# Adjusting strain along [001] under uniaxial stress to reach a set uniaxial stress for WPbSe2S2 (P2/m)

rev-vdW-DF2 calculations in VASP are used to find at which strain along [001] under uniaxial stress the uniaxial stress of WPbSe2S2 (P2/m) equals -0.6 GPa, within 0.1 GPa. The accessible settings are limited to -1.6, -0.8, +0.8 and +1.6 %, and no intermediate values can be run.

At +0.8 %, the first run gives 0.5 GPa. At this stage the value is too high. Given that more stretching needs more tensile stress, -1.6 % is the setting to try next, and it gives -1.2 GPa.

A straight line through the last two runs reaches the target at about -0.75 %. The nearest available setting is -0.8 %, which gives -0.6 GPa. That result lies within the tolerance, so the search stops here after three runs.